We determine the biaxial strain in the (001) plane at which NaZnSb (P4/nmm) has a mean nearest-neighbour distance of 2.8912 Å. The tolerance is 0.0010 Å. Calculations use PBEsol as implemented in Quantum ESPRESSO. Calculations are available only at -2, -1, 0, +1 and +2 %.

Our first run uses 0 % and returns 2.8941 Å. The current result is too high. It is known that stretching a crystal usually moves its atoms apart. This points to −1 %, which yields 2.8891 Å. Settings −1 % and 0 % are adjacent, and their results enclose the target of 2.8912 Å. Neither is within the tolerance. The search therefore ends without a match. The nearest result is 2.8891 Å, obtained with −1 %. Interpolation suggests about −0.6 %.